The goal here is to find, among 9 crystals of space group R-3, one with a minimum direct gap of 2.6 eV, within 0.1 eV. Candidates were calculated one after another with PBEsol in GPAW 26.7.0.

The table lists the formation energy of the candidates, as obtained in earlier calculations.

```
candidate     formation energy (eV/atom)
WSnH2O6                          -1.4844
TiZnO3                           -2.4474
SnSiO3                           -2.1997
Na2WSnO6                         -2.0034
La4Hf3O12                        -3.5458
BaNi2Sb2O8                       -1.3378
La4Zr3O12                        -3.5325
Ba2Zr2Ti3O12                     -3.1781
La4Ti3O12                        -3.4183
```

For crystals of space group R-3, previous calculations suggest a simple rule: where the formation energy is higher, the minimum direct gap is mostly smaller. The next candidate is picked accordingly.

The search begins with La4Zr3O12, which gives 4.0 eV. Too high, so we looked for a higher formation energy. The choice is TiZnO3, whose formation energy is -2.4474 eV/atom, and the result is 3.1 eV. Drawing a straight line through the two most recent results gives a formation energy of roughly -1.8446 eV/atom. Among those left, Na2WSnO6 (-2.0034 eV/atom) is nearest, and its result is 3.1 eV. Above the target, so the search turns to a higher formation energy. For WSnH2O6, with a formation energy of -1.4844 eV/atom, the result is 2.6 eV. So this is the crystal we were after, and no further candidates need checking.